We search 14 films with (100) faces for an ionisation energy of 6.3 eV within 0.1 eV, computing one candidate at a time with PBEsol in the unnamed plane-wave code.

The table below lists the band gap of each candidate, taken from earlier calculations.

| candidate | crystal structure | film | band gap (eV) |
|---|---|---|---|
| Al2GaInN4(100) | I-4 | 4.6 Å | 0.827 |
| LiGeBO4(100) | I-4 | 6.8 Å | 2.494 |
| AlCu2BS4(100) | I-4 | 10.1 Å | 0.635 |
| LaTaSi2O8(100) | I-4m2 | 6.9 Å | 3.235 |
| Mg2CdSeS2(100) | Cmc2_1 | 12.3 Å | 2.516 |
| SrTiO3(100) | I4/mcm | 8.2 Å | 2.474 |
| Ag3AsS4(100) | Pmn2_1 | 7.7 Å | 1.379 |
| MgGeN2(100) | Pna2_1 | 8.3 Å | 1.381 |
| Ga5AsP3N(100) | Imm2 | 3.8 Å | 0.574 |
| ThHfSi2O8(100) | I-4m2 | 6.9 Å | 4.064 |
| MgZn2Hg2Te5(100) | I-4m2 | 6.7 Å | 0.929 |
| Ga3As2P(100) | Imm2 | 7.9 Å | 0.980 |
| HgSO4(100) | Pmn2_1 | 13.1 Å | 1.536 |
| La2SbTe3(100) | P4/nmm | 8.8 Å | 0.278 |

Among films with (100) faces, those with a larger band gap mostly have a higher ionisation energy in earlier results, and this guides our choice.

LaTaSi2O8(100) comes first, with an ionisation energy of 7.2 eV.

That is too high, so the next candidate has a smaller band gap: SrTiO3(100), with 2.474 eV. It gives 6.2 eV.

That matches the target of 6.3 eV, and the search ends after two runs.